### Which of the films that contain bromine reaches the wanted electron affinity

Which of 9 films that contain bromine has an electron affinity of 1.1 eV, within 0.2 eV? The candidates were calculated one at a time with r2SCAN in GPAW 26.7.0 to answer this.

For each candidate, the band gap is already known from previous calculations and is shown below.

| candidate | crystal structure | film | band gap (eV) |
|---|---|---|---|
| CdBiS2Br(100) | C2/m | 13.3 Å | 1.162 |
| NaBr(110) | rock salt | 4.2 Å | 4.653 |
| CuBr(110) | zinc blende | 10.1 Å | 1.350 |
| Ca2BrN(11-20) | R-3m | 7.3 Å | 1.532 |
| SrHBr(100) | P4/nmm | 10.5 Å | 4.265 |
| Cs2IBr(110) | P4/mmm | 9.3 Å | 4.291 |
| Si2Ge2Br(0001) | – | 13 Å, H-capped, Br at the surface | 0.675 |
| KAgBr2(10-10) | P-3m1 | 7.3 Å | 2.858 |
| CsAuBr3(100) | I4/mmm | 15.3 Å | 1.153 |

Since earlier results for films that contain bromine mostly pair a larger band gap with a smaller electron affinity, candidates were chosen with this in mind.

1. The first candidate is CuBr(110), whose electron affinity comes out as 3.9 eV.
2. To bring the value down, the search moves to a larger band gap and takes SrHBr(100) (4.265 eV), which gives 1.2 eV.

The value is close enough to 1.1 eV to identify this crystal as the one sought, after two runs.